# Search over biaxial strain in the (100) plane for a chosen strain normal to the plane of Al2GaInO6 (Cm)

At what biaxial strain in the (100) plane does the strain normal to the plane of Al2GaInO6 (Cm) come to 3.60 % within 0.40 %? I determined this with PBE calculations in VASP 6.6.1. The available runs cover -3, -1.5, +1.5 and +3 % and nothing in between.

The first run, at +1.5 %, gives -1.81 %. With the value too low, I used what is known from physics: a crystal that is stretched in a plane usually gets thinner across it. That pointed me to -3 %, and the run gave 3.59 %. That is within the tolerance, so I ended the search here after two runs.